### Screening films that contain tellurium for a target maximum atomic spin moment

Among 9 films that contain tellurium, one with a maximum atomic spin moment within 0.100 μB of 1.452 μB is sought. Calculations are performed with PBEsol in GPAW for a single candidate at a time. The table below lists the density of states near the Fermi level of the candidates, taken from earlier calculations.

| candidate | crystal structure | film | DOS within 0.2 eV of the Fermi level (states/eV per atom) |
|---|---|---|---|
| Mn3P2Te(100) | – | 8 Å, Te at the surface | 0.75 |
| VCuTeO(100) | P4/nmm | 5.4 Å | 0.47 |
| MnTe(110) | rock salt | 9.9 Å | 0.76 |
| RbMnTe2(100) | I-4m2 | 6.5 Å | 0.35 |
| FeTe2(010) | – | 9 Å, Te at the surface | 0.97 |
| Mn3Zn2Te5(110) | – | 10 Å, Zn at the surface | 0.49 |
| Fe3Te4Se2(010) | – | 9 Å, Se at the surface | 0.78 |
| Cr3Te2S(10-10) | – | 10 Å, S at the surface | 0.65 |
| MnTe2(001) | Pa-3 | 12.6 Å | 0.86 |

The choice of candidates is guided by earlier results for films that contain tellurium, in which a higher density of states near the Fermi level mostly accompanies a smaller maximum atomic spin moment. The first candidate is Mn3P2Te(100), with a calculated maximum atomic spin moment of 2.652 μB. Since the result is too high, the search moves to a higher density of states near the Fermi level. The candidate FeTe2(010), whose density of states near the Fermi level is 0.97 states/eV per atom, gives 1.405 μB. Accordingly, this is the crystal sought, and the search is concluded.